# Picking a crystal with a given maximum zone-centre phonon frequency without LO shift from crystals of three elements

We are looking for a crystal among 13 crystals of three elements with a maximum zone-centre phonon frequency without LO shift of 251.2 cm⁻¹, give or take 20.0 cm⁻¹. Each candidate is calculated in turn with MACE-MPA-0 in MACE. The table below gives the mean atomic mass of each candidate, which is known beforehand.

```
candidate                 mean atomic mass (u)
RuMo3N4 (P-6m2)                             56
Mg5CuO6 (Cmmm)                              23
YGaO3 (cubic perovskite)                    41
Cr3PO7 (R3m)                                27
TiRu2Ge (P4/mmm)                            81
HoOs2Sn2 (I4/mmm)                          157
AuBS2 (I-42d)                               68
GaB6As (C2)                                 26
ZrSeO (half-Heusler)                        62
TaAl5Rh4 (P4/mmm)                           73
Ti3TaO8 (P2/m)                              38
Ti7PdSi8 (Pm)                               42
MgSc2Al (Heusler)                           35
```

Among crystals of three elements, a higher mean atomic mass has mostly gone together with a lower maximum zone-centre phonon frequency without LO shift in earlier results, which helps guide the choice here. The first candidate is Ti7PdSi8, and its maximum zone-centre phonon frequency without LO shift comes out as 391.4 cm⁻¹. The result is above the target, so we move to a higher mean atomic mass and try ZrSeO, at 62 u. It gives 254.9 cm⁻¹. This crystal meets the target of 251.2 cm⁻¹ within the tolerance, and the search ends.